Calculations with PBE in VASP tell us at which pressure the minimum optical phonon frequency of WMoO6 (Amm2) equals 62.56 cm⁻¹ within 1.00 cm⁻¹. Only the settings 0, 1.5, 3 and 4.5 GPa are available for a run, and the search stays within them.

The first run, at 4.5 GPa, gives 52.91 cm⁻¹. The search starts at the end of the available range, but the value there is too low. As a result, every remaining candidate lies on one side, and 1.5 GPa comes next. It yields 74.80 cm⁻¹. Drawing a straight line through the last two results, we expect the target at about 3.2 GPa. The closest setting we can use is 3 GPa, which yields 62.41 cm⁻¹. The search ends here, since the result matches 62.56 cm⁻¹ within the tolerance.